### A target in-plane Young's modulus among single layers

The question here is which of 9 single layers has an in-plane Young's modulus of 83.3 N/m, within 0.6 N/m. The in-plane Young's modulus is calculated with rVV10 in the unnamed code, one candidate at a time. The mean nearest-neighbour distance of each candidate is known from earlier calculations and is listed below.

| candidate | mean nearest-neighbour distance (Å) |
|---|---|
| GeSb2Te3Se | 2.964 |
| GeBi2Te3Se | 3.014 |
| Sc2GeTe2Se2 | 2.764 |
| SnSb2Te2Se2 | 2.975 |
| Sc2SnTe2Se2 | 2.836 |
| SnBi2Te2Se2 | 3.023 |
| GeBi2Te2Se2 | 2.957 |
| SnAs2Te2Se2 | 2.844 |
| Sc2GeTe3Se | 2.828 |

For single layers, earlier results suggest that a larger mean nearest-neighbour distance usually comes with a lower in-plane Young's modulus, and the search follows this.

We start with Sc2SnTe2Se2. Its in-plane Young's modulus is 89.7 N/m. The value is too high, which points to a larger mean nearest-neighbour distance. The next choice, GeBi2Te2Se2 at 2.957 Å, yields 68.7 N/m. The last two results, joined by a straight line, suggest a mean nearest-neighbour distance of about 2.873 Å. Among those left, SnAs2Te2Se2 (2.844 Å) is closest. The result is 83.6 N/m. The search therefore ends with this crystal.